## Search over biaxial strain in the (001) plane for the target strain normal to the plane of IrRu3O8 (C2/m)

At what biaxial strain in the (001) plane does the strain normal to the plane of IrRu3O8 (C2/m) reach 2.16 %, within 0.20 %? Calculations with PBEsol in VASP were used to find out. Calculations are available only at the following settings: -1.5, -0.75, +0.75 and +1.5 %.

A first calculation at +1.5 % yields -2.29 %. The value so far is too low. Since a crystal that is stretched in a plane usually gets thinner across it, the next setting to try is -0.75 %, which gives 1.16 %. From the last two runs, a linear estimate places the target at about -1.40 %. At -1.5 %, the closest available setting, the result is 2.26 %. That meets the target within the tolerance, which ends the search after three runs.